### Searching crystals that contain palladium for a wanted elastic constant C13

The task is to find a crystal among 9 crystals that contain palladium whose elastic constant C13 is 85.7 GPa. A deviation of 5.0 GPa is allowed. We calculate one candidate after another with PBEsol in SIESTA. Previous calculations provide the formation energy for all candidates. They are listed in the following table.

\begin{tabular}{lr}
\hline
candidate & formation energy (eV/atom) \\
\hline
Pd3Bi2Te2 (R-3m) & -0.260 \\
K2PdF4 (P4/mmm) & -2.296 \\
ZnPdPb2O6 (R3) & -0.913 \\
Li2Zn4PdPt (R-3m) & -0.544 \\
PdTe (NiAs type) & -0.350 \\
NiPdBi2 (P-3m1) & -0.072 \\
CoPdSeO (R3m) & -0.365 \\
BaLiPdH3 (P6\_3/mmc) & -0.585 \\
AgPd2Sn (P4/mmm) & -0.312 \\
\hline
\end{tabular}

The choice is guided by earlier results for crystals that contain palladium. In those, the formation energy and the elastic constant C13 mostly increase together. A higher formation energy therefore points to a higher elastic constant C13.

1. We start with ZnPdPb2O6. The result is 74.5 GPa.
2. We are below the target. Next is BaLiPdH3, with a higher formation energy of -0.585 eV/atom. Its result is 8.5 GPa.
3. The result for BaLiPdH3 moved away from the target. This goes against the rule of thumb. So the formation energy is not all that counts. We continue the search. We are below the target. Next is NiPdBi2, with a higher formation energy of -0.072 eV/atom. Its result is 86.2 GPa.

The tolerance is met. We have found the crystal we were looking for.